r2SCAN calculations in GPAW are used to find at which biaxial strain in its plane the maximum zone-centre phonon frequency without LO shift of HfS2 (single layer) equals 339.7 cm⁻¹, within 1.0 cm⁻¹. Calculations can be carried out only at the following settings: -1.5, 0, +1.5 and +3 %.

Starting at 0 %, the result is 328.7 cm⁻¹. To find the direction, a second run is made at +3 %, because the first value is too low. The result is 310.7 cm⁻¹. Drawing a straight line through the last two results points to about -1.8 %. At -1.5 %, the nearest setting available, the result is 339.3 cm⁻¹. This is within the tolerance of the target, and the search ends.